Among 14 crystals that contain hafnium, one with a formation energy of -0.92 eV/atom is sought. The tolerance is 0.10 eV/atom. Candidates are calculated one after another with PBEsol in Quantum ESPRESSO 7.5.

The table shows the mean nearest-neighbour distance for each candidate. These values were obtained in earlier calculations.

| candidate | mean nearest-neighbour distance (Å) |
|---|---|
| ZrHf2C2N (P-3m1) | 2.2751 |
| HfTi (R-3m) | 2.9926 |
| HfSi3Se8 (C2/m) | 2.4535 |
| ZrHfN (P-42_1m) | 2.2224 |
| ZrHf4TiN4 (Pm) | 2.2107 |
| Hf3SnO8 (Pm-3m) | 2.1844 |
| HfTiPb2O6 (R3m) | 2.0599 |
| CaHfAl2O6 (Imm2) | 1.9356 |
| HfGa2Co2 (I4/mmm) | 2.4167 |
| Hf3NbC4 (Pm-3m) | 2.2823 |
| ZrHfTiGeO8 (I-4) | 1.8673 |
| Hf2Ti3N5 (I4/mmm) | 2.1223 |
| Ba2HfNbO6 (P4/mmm) | 2.2156 |
| YHf2B6 (R-3m) | 2.0605 |

For crystals that contain hafnium, earlier results link mean nearest-neighbour distance and formation energy. A higher value of one mostly comes with a higher value of the other. The choice of candidates follows this.

The search starts with HfTi. The result is 0.12 eV/atom.

The value is above the target. The next candidate should have a smaller mean nearest-neighbour distance. HfSi3Se8 has 2.4535 Å, and it gives -0.38 eV/atom.

A linear estimate gives about 1.8713 Å for the mean nearest-neighbour distance. Among the remaining crystals, ZrHfTiGeO8 at 1.8673 Å is nearest. It gives -3.04 eV/atom.

The last two results define a straight line. It reaches the target at a mean nearest-neighbour distance of about 2.3345 Å. Hf3NbC4 is nearest among those left, at 2.2823 Å, and it gives -0.94 eV/atom.

The result matches the target of -0.92 eV/atom within the tolerance. The search ends with this crystal.